Which strain along [001] under uniaxial stress gives NaLi2F3 (I4/mmm) the wanted minimum direct gap

I looked for the strain along [001] under uniaxial stress that gives NaLi2F3 (I4/mmm) a minimum direct gap of 7.280 eV, allowing 0.006 eV either way. The calculations use PBE in CP2K 2026.2. The available runs cover -2, -1, 0, +1 and +2 % and nothing in between.

Starting at 0 %, I obtain 7.310 eV. The result lies above the target. I do not yet know which way to go, so I try -1 %, which gives 7.335 eV. The linear estimate from the last two points is +1.2 %. I take +1 % as the nearest available setting. It gives 7.276 eV. This lies close enough to the target of 7.280 eV, and I stopped after three runs.